The aim of this part of the work was to locate the biaxial strain in the (0001) plane for which the density of Si3N4 (P31c) equals 3.33 g/cm³ within a tolerance of 0.01 g/cm³. The calculations were carried out with PET-OMAD-S+D3(BJ) in UPET. Since runs are possible only at -3, -1.5, 0, +1.5 and +3 %, the answer is restricted to these values.

The search started from 0 %, which gives a value of 3.20 g/cm³.
It is known that stretching a crystal usually lowers its density. As the current result was too low, this pointed to −1.5 % as the next setting, and the run there gave 3.27 g/cm³.
From a linear estimate through the previous two runs, the target should lie at about −2.8 %. The closest setting that can be used is −3 %, and it gives 3.33 g/cm³.
This is close enough to the target of 3.33 g/cm³ to fall within the tolerance, which ended the search.